Using MACE-MPA-0 in MACE, I calculate the maximum zone-centre phonon frequency without LO shift of 11 crystals of space group Amm2 that contain arsenic one at a time until one gives 195.5 cm⁻¹ within 10.0 cm⁻¹.

The volume per atom of each candidate is known from earlier calculations and is listed below.

```
candidate     volume per atom (Å³)
AlGa3Sb3As                    28.2
GaIn3BiAs3                    30.9
Li4Fe4As3P                    14.2
InAs3Se2O4                    15.4
Al4SbAs3                      24.7
HfRh3Ir3As4                   15.9
CrW2As2C                      14.0
Al2GaInSbAs3                  26.4
Ag8SbAs3                      19.9
Hf3CoRu2As3                   15.9
Ga3InAsN3                     15.3
```

In earlier results for crystals of space group Amm2 that contain arsenic, the maximum zone-centre phonon frequency without LO shift mostly falls as the volume per atom rises, so a larger volume per atom points to a lower maximum zone-centre phonon frequency without LO shift. I picked candidates on that basis.

My first calculation is for Al2GaInSbAs3 and gives 333.8 cm⁻¹. To bring the value down, I pick GaIn3BiAs3, with a larger volume per atom (30.9 Å³), and get 200.4 cm⁻¹. It matches the target of 195.5 cm⁻¹, so the search ends with this crystal.